One candidate at a time, LDA calculations in GPAW give the band gap of 8 crystals that contain magnesium, until one reaches 4.665 eV within 0.100 eV. A prior relaxation with PBEsol provided the crystal structures for these calculations.

Already known for every candidate is the mean atomic mass, listed here:

```
candidate          mean atomic mass (u)
Mg3H2Cl4 (I4/mmm)                  24.1
MgSO4 (Cmcm)                       20.1
MgZnGe2O4 (Pm)                     37.4
Li4Mg2SiGeO8 (Pm)                  19.1
MgZnO2 (Cm)                        30.4
MgZn2S3 (I-4m2)                    41.9
Ca2MgS3 (Immm)                     33.4
Mg2ZnCdTe4 (Cm)                    92.1
```

Earlier results for crystals that contain magnesium show that those with a higher mean atomic mass mostly have a smaller band gap. The search uses this to choose the next candidate.

The search starts with MgSO4, which gives 5.528 eV. The result lies above the target. Next is Ca2MgS3, whose mean atomic mass of 33.4 u is higher, and the calculation gives 2.462 eV. Drawing a straight line through the last two results places the target near a mean atomic mass of 23.8 u. Next is Mg3H2Cl4 (24.1 u), which gives 3.400 eV. The search ends without a match. Based on the results so far and the rule that guided the search, the wanted crystal should have a mean atomic mass between 20.1 u and 24.1 u, but none of the untried candidates falls in this range. The closest result came from MgSO4, with 5.528 eV.